Our aim is to find the share of Al replaced by Sc at which Al3GaO6 (R3) has a volume per atom of 9.223 Å³, within 0.100 Å³. To this end we carry out a series of PBEsol calculations in VASP. We should keep in mind that runs are possible only at 0, 33.3, 66.7 and 100 %.

We begin at 0 %, where the calculation yields 8.845 Å³. A value that is too low at an end of the range tells us which way to go, since settings exist on one side only. The next step is 66.7 %, and this run gives 10.202 Å³. A linear estimate from the last two runs places the target near 19 %. The nearest setting we can use is 33.3 %, and there the calculation gives 9.588 Å³. The neighbouring settings 0 % and 33.3 % give results on either side of the target of 9.223 Å³, yet neither falls within the tolerance. The closer of the two is 33.3 %, with 9.588 Å³, and a straight line between the two results would reach the target at about 17 %.